This search asks which of 9 crystals of space group C2/m that contain tellurium reaches a formation energy of -0.1658 eV/atom, with a tolerance of 0.0100 eV/atom. The calculations use PET-OMat-S in UPET and treat the candidates one by one.

Earlier calculations have already provided the mean nearest-neighbour distance for every candidate, as shown in the table below.

| candidate | mean nearest-neighbour distance (Å) |
|---|---|
| Ag3BiTe4 | 2.869 |
| Sb2Te2S | 2.847 |
| Ge6TeSe5 | 2.712 |
| Pb6Te3Se2S | 3.118 |
| Cu3BiTe4 | 2.715 |
| Ge4Sn3Te7 | 3.018 |
| Au3BiTe4 | 2.832 |
| Ge3Te2Se | 2.900 |
| Sn5TeSe4 | 3.024 |

To choose among the candidates, we rely on earlier results for crystals of space group C2/m that contain tellurium. In those, a larger mean nearest-neighbour distance has mostly been accompanied by a lower formation energy.

The first candidate is Sb2Te2S, and the calculation gives a formation energy of -0.1327 eV/atom. Since the result is too high, the next candidate should have a larger mean nearest-neighbour distance. Ag3BiTe4, at 2.869 Å, gives -0.0880 eV/atom. Contrary to the rule, Ag3BiTe4 takes us further from the target. Clearly the mean nearest-neighbour distance alone does not decide the outcome, so we carry on. Since the result is too high, the next candidate should have a larger mean nearest-neighbour distance. Ge3Te2Se, at 2.900 Å, gives -0.1101 eV/atom. From a linear estimate based on the last two results, the target lies at a mean nearest-neighbour distance of about 2.978 Å. Among those left, Ge4Sn3Te7 is nearest (3.018 Å) and gives -0.1638 eV/atom. Since this result falls within the tolerance, we have found the crystal that matches -0.1658 eV/atom, after four runs.